This section describes a search among 10 crystals of two elements for an effective hole mass of 1.93 mₑ, within a tolerance of 0.06 mₑ. Each candidate was calculated in turn with PBE as implemented in VASP.

Below, the candidates are listed together with their band gap from earlier calculations.

```
candidate           band gap (eV)
CdSb2 (Pna2_1)               0.55
InP (R-3m)                   0.44
ZnS (R3m)                    2.03
HfO2 (Pca2_1)                4.35
Zr3N4 (Fd-3m)                0.61
Ge3C5 (P-43m)                1.01
Si2Ge3 (R3m)                 0.44
TiO2 (Pbca)                  2.34
InI (CsCl type)              1.03
AgBr (zinc blende)           1.13
```

The choice is guided by earlier results for crystals of two elements: those with a larger band gap mostly also have a larger effective hole mass. A first calculation for Ge3C5 gives 0.51 mₑ. The value lies below the target. A crystal with a larger band gap is therefore next: HfO2, whose band gap is 4.35 eV. It gives 1.89 mₑ. That matches the target of 1.93 mₑ, so this is the crystal sought, found after two runs.